Determination of the biaxial strain in the (0001) plane at which La2TiPbO6 (R-3) attains a prescribed band gap

This problem asks for the biaxial strain in the (0001) plane that brings the band gap of La2TiPbO6 (R-3) to 2.110 eV, within 0.004 eV. Each run is a PBE calculation in VASP 6.6.1. Only the settings 0, +1.2, +2.4 and +3.6 % are available for the runs.

The search begins at +1.2 %, where the result is 2.191 eV.

As the value exceeds the target and one point gives no direction, a second calculation is carried out at +3.6 %. It yields 2.113 eV. This is within the tolerance, and the search ends here.